Finding the pressure that gives Ti2SnPbO6 (P4/mmm) a chosen lattice parameter a

The aim is to find the pressure at which the lattice parameter a of Ti2SnPbO6 (P4/mmm) reaches 3.9036 Å, within 0.0030 Å. Calculations with PBE in SIESTA 5.4.2 are used to answer this. At settings other than 0, 3, 6 and 9 GPa, no runs could be done.

Starting at 0 GPa gives a value of 3.9624 Å. Up to this point the value was too high. It is known that pressure usually shortens the lattice parameters, so the search moved to 3 GPa and obtained 3.9406 Å. The last two runs give a linear estimate of about 8.1 GPa. The nearest setting to this is 9 GPa, where the result is 3.9033 Å. The result lies close enough to 3.9036 Å to count as a match, and the search stopped here.

The following table gives every run from this section in the order of calculation.

\begin{tabular}{lr}
\hline
pressure (GPa) & a (Å) \\
\hline
0 & 3.9624 \\
3 & 3.9406 \\
9 & 3.9033 \\
\hline
\end{tabular}